**Search over biaxial strain in the (010) plane for a target density of NiPdGe2 (Pmn2_1)**

Target: a density of 8.31 g/cm³ (tolerance 0.01 g/cm³) for NiPdGe2 (Pmn2_1), to be reached by adjusting the biaxial strain in the (010) plane. Method LAK, code VASP. The choice of setting is restricted to -2.4, -1.6, -0.8 and 0 %.

A first calculation at 0 % yields 8.28 g/cm³.

Because stretching a crystal usually lowers its density, a value that is too low calls for a move toward -0.8 %. That run gives 8.33 g/cm³. The search ends without a match. Interpolating linearly between -0.8 % and 0 % puts 8.31 g/cm³ near -0.48 %, but no available setting lies there. -0.8 % comes closest, at 8.33 g/cm³.